Screening of crystals that contain niobium for a target band gap

I wanted to find out which of 11 crystals that contain niobium had a band gap of 4.127 eV, within 0.200 eV. The candidates were calculated one at a time with r2SCAN+D3(BJ) in the unnamed code. The atomic positions and cell shapes came from an earlier relaxation with r2SCAN. The mean atomic mass of each candidate was already known and is listed in the following table.

```
candidate           mean atomic mass (u)
Ta2Nb3As5 (C2/m)                  101.52
K3NbO8 (I-42m)                     28.18
TaNbGa2O8 (Cm)                     45.11
Na3NbO8 (I-42m)                    24.16
Sc2NbSbO8 (Cm)                     36.05
Rb3NbO8 (I-42m)                    39.78
Nb4VSe8 (P6_3/mmc)                 81.10
Nb2Mo3 (C2/m)                      94.73
LaNbSe4 (I4_1/a)                   91.28
LiNbO3 (R3c)                       29.57
Cs3NbO8 (I-42m)                    51.64
```

For crystals that contain niobium, earlier results had shown that a higher mean atomic mass mostly went with a smaller band gap. The next candidate was chosen with this in mind.

The first candidate was Sc2NbSbO8, with a calculated band gap of 3.794 eV. Because the result was too low, the search turned to a lower mean atomic mass. LiNbO3, with a mean atomic mass of 29.57 u, gave 4.003 eV. This crystal was therefore the one sought, found after two runs.